### Effective electron mass screening across crystals of three elements

Which of these 16 crystals of three elements reaches an effective electron mass of 0.745 mₑ, to within 0.020 mₑ? Candidates were calculated one by one, r2SCAN in the unnamed plane-wave code. Geometries come from an earlier relaxation with PBE.

The table lists the minimum direct gap for each candidate, from previous calculations.

\begin{tabular}{lr}
\hline
candidate & minimum direct gap (eV) \\
\hline
Hf3Ge3N8 (P-6) & 1.90 \\
AuAsO2 (R-3m) & 1.93 \\
YAlN2 (C2/m) & 2.40 \\
Si6SnC7 (R3m) & 2.79 \\
Mg4CdO5 (R-3m) & 2.93 \\
AlInP2 (R3m) & 1.67 \\
GaPO4 (P3\_121) & 5.18 \\
KInF4 (I-4m2) & 4.72 \\
Mg4Cd3O7 (R-3m) & 1.22 \\
MgZn3O4 (Cm) & 1.68 \\
SnCO4 (P2\_1) & 2.34 \\
ZrTi3O8 (C222) & 2.62 \\
CaMnO2 (I4\_1/amd) & 2.56 \\
SrSnO3 (I4/mcm) & 2.19 \\
KAlF4 (I-4m2) & 7.24 \\
GaIn4P5 (R3m) & 0.74 \\
\hline
\end{tabular}

In crystals of three elements, the minimum direct gap and effective electron mass have mostly moved together in earlier results: a larger minimum direct gap, a larger effective electron mass. That is used to pick the next candidate.

Mg4Cd3O7 first: 0.289 mₑ.

The result is too low. KInF4, whose minimum direct gap is 4.72 eV and so larger, gives 0.755 mₑ.

This crystal meets the target within the tolerance. Total: two runs.